Target: a band gap of 7.24 eV, with a tolerance of 0.30 eV. Candidates: 13 crystals of four elements. Each is calculated in turn with GLLB-SC in GPAW 26.7.0. Structural relaxation was done beforehand, with PBEsol.

The mean atomic mass of each candidate is already known and listed below:

| candidate | mean atomic mass (u) |
|---|---|
| ZnCdHg10Te12 (P1) | 155 |
| Zr2HfTiO8 (P2) | 45 |
| AlIn3AsP3 (Amm2) | 67 |
| NaScHf2O6 (Pmm2) | 52 |
| Cd2Sn2SeS3 (Cm) | 80 |
| BaZnSO (Cmcm) | 63 |
| Li4SiGeO6 (Cm) | 19 |
| Sc2AlGaO6 (R3) | 28 |
| ZrTiPb2O6 (R3m) | 65 |
| ZrHfSi2O8 (I-4) | 38 |
| Mg5Zn3Cd2Te10 (Pm) | 91 |
| Zn2Cd2SeS3 (Cm) | 66 |
| MgZn2Be2O5 (Cm) | 25 |

Earlier results for crystals of four elements point to a trend. A higher mean atomic mass mostly comes with a smaller band gap, so we pick candidates accordingly.

We start with ZrTiPb2O6. Its band gap comes out as 4.36 eV.

That's too low, so next is a crystal with a lower mean atomic mass: MgZn2Be2O5, at 25 u. It gives 4.55 eV.

The result is below the target, which points to a crystal with a lower mean atomic mass. For Li4SiGeO6, with a mean atomic mass of 19 u, the value obtained is 7.36 eV.

That matches the target within the tolerance. This crystal is the one we were looking for.